This section describes how I searched for the share of Se replaced by S at which the electron affinity of ZrHf2Se6 (single layer) equals 5.11 eV within 0.01 eV, with calculations at the PBEsol level in GPAW. Only 0, 33.3, 66.7, 83.3 and 100 % can be used as settings.

Starting at 66.7 %, I obtain 5.19 eV. Because the result is too high and a single point gives no direction, the next run was at 33.3 %. It yields 5.15 eV. The last step went in the right direction but not far enough, so I continued to 0 %. It gives 5.11 eV. This meets the target: at 0 %, the value is 5.11 eV.